Search across 10 crystals that contain europium. Target net spin moment per atom: 2.205 μB ± 0.060 μB. Each candidate is run with PBEsol in the unnamed plane-wave code.

Earlier calculations supply mean nearest-neighbour distance for all candidates, listed below.

| candidate | mean nearest-neighbour distance (Å) |
|---|---|
| EuAlPtGe2 (Imm2) | 2.5857 |
| KEuHfWO6 (F-43m) | 2.1374 |
| KEuZn5Pd5 (Cmm2) | 2.6455 |
| EuGa3Pt (I4mm) | 2.6124 |
| Eu3Sb5O12 (I-43m) | 2.0399 |
| SrEuMg4Sb4 (P2/m) | 2.9397 |
| Eu6InCd (P-6m2) | 3.4303 |
| EuAl4 (I4/mmm) | 2.7140 |
| EuC6 (P6_3/mmc) | 1.6241 |
| Eu2HgTe2Se (I4/mmm) | 3.0104 |

Among crystals that contain europium, earlier results link a larger mean nearest-neighbour distance to a larger net spin moment per atom in most cases. The search uses this to pick the next candidate.

Starting with EuAlPtGe2, the net spin moment per atom comes out as 1.353 μB.

This lies below the target. A crystal with a larger mean nearest-neighbour distance is tried next: SrEuMg4Sb4, at 2.9397 Å. The result is 0.700 μB.

SrEuMg4Sb4 goes the wrong way. Mean nearest-neighbour distance alone does not decide the outcome. Result too low. Next candidate Eu6InCd, mean nearest-neighbour distance 3.4303 Å, larger than before. Result 5.547 μB.

A straight line through the last two results puts the target at a mean nearest-neighbour distance of about 3.0920 Å. Closest remaining: Eu2HgTe2Se (3.0104 Å), giving 2.230 μB.

Target met. This crystal ends the search after four runs.